# Volume per atom of crystals that contain silicon: search for a set value

Of 15 crystals that contain silicon, one with a volume per atom of 11.317 Å³, within 0.500 Å³, is sought. Each candidate is calculated in turn with r2SCAN in VASP.

The mean atomic mass of each candidate is already known:

| candidate | mean atomic mass (u) |
|---|---|
| Ta5Si3 (I4/mcm) | 123.63 |
| Y2Si2O7 (P2_1/c) | 31.45 |
| Hf3Nb2SiN6 (P-3m1) | 69.45 |
| TiSiC2 (P-4m2) | 24.99 |
| Zr2TiNbSi4 (Pm) | 54.45 |
| SiGe7 (Pmm2) | 67.06 |
| Si8GeSnC6 (Pm) | 30.51 |
| NiSi (P6_3/mmc) | 43.39 |
| HfTiSiGe (Cmm2) | 81.77 |
| ZnSiAsP (Cc) | 49.84 |
| Si4Ge7Sn3 (R3m) | 69.78 |
| Si4GeC (C222_1) | 32.83 |
| Si5SnC6 (Pm) | 27.60 |
| ZrHfV2Si4 (Pmm2) | 60.49 |
| ZrHf3Si8 (Amm2) | 70.95 |

In earlier results for crystals that contain silicon, the volume per atom is mostly larger where the mean atomic mass is higher. This is used to select among the candidates.

Starting with ZrHf3Si8, the volume per atom comes out as 16.314 Å³.

The result exceeds the target. Next: Si4GeC, whose mean atomic mass is lower (32.83 u). Result: 16.416 Å³.

The result for Si4GeC moved away from the target, against the rule of thumb. So mean atomic mass is not all that counts. The search continues. Since the last result is too high, the next candidate has a lower mean atomic mass: TiSiC2, at 24.99 u, giving 11.751 Å³.

This meets the target of 11.317 Å³, so the search ends with this crystal.